# Determination of the share of Cd replaced by Mg that yields a target effective electron mass in ZnCd3Te4 (Cm)

The question addressed here is at which share of Cd replaced by Mg the effective electron mass of ZnCd3Te4 (Cm) reaches 0.16 mₑ, within 0.01 mₑ. It is answered by HSE06 calculations in VASP 6.6.1. All values refer to crystal structures that had been relaxed with PBEsol in an earlier step. Only the settings 0, 33.3, 66.7 and 100 % are accessible to the calculations.

A first calculation at 0 % gives 0.11 mₑ.

The search began at an extreme of the available settings. The value obtained there was too low, which leaves only settings on one side. Of these, 66.7 % is taken next and gives 0.16 mₑ. The target, 0.16 mₑ, is thus reached within the tolerance after two runs.